# Finding a target band gap among crystals that contain gallium

The aim was to find which of 12 crystals that contain gallium had a band gap of 1.406 eV, within 0.100 eV. The band gap was calculated for one candidate at a time with HLE17 in VASP 6.6.1. The structures used here had first been relaxed with r2SCAN.

Each candidate's mean atomic mass was known beforehand, as listed here.

<table>
<tr><th>candidate</th><th>mean atomic mass (u)</th></tr>
<tr><td>Ga3As2N (Cmc2_1)</td><td>62.17</td></tr>
<tr><td>K2GaInS4 (I-4)</td><td>48.87</td></tr>
<tr><td>Ga2PN (Pmc2_1)</td><td>46.11</td></tr>
<tr><td>AgGaS2 (I-42d)</td><td>60.43</td></tr>
<tr><td>Na2GaInS4 (I-4)</td><td>44.85</td></tr>
<tr><td>Mg2GaCuSe4 (I-42m)</td><td>62.22</td></tr>
<tr><td>GaIn3P4 (P3m1)</td><td>67.26</td></tr>
<tr><td>TaGaPt (half-Heusler)</td><td>148.58</td></tr>
<tr><td>AlGa2In2P5 (R3m)</td><td>55.09</td></tr>
<tr><td>Ga6AsN5 (P31m)</td><td>46.94</td></tr>
<tr><td>GaIn3N4 (P3m1)</td><td>58.78</td></tr>
<tr><td>GaIn3As4 (P3m1)</td><td>89.23</td></tr>
</table>

Earlier results for crystals that contain gallium showed that those with a higher mean atomic mass mostly had a smaller band gap. This guided the choice of candidates. GaIn3As4 was taken as the first candidate. Its band gap was 0.000 eV. To raise the value, a lower mean atomic mass was needed. Ga6AsN5, with a mean atomic mass of 46.94 u, came next and gave 1.399 eV. This was the crystal that had been looked for, and the search ended after two runs.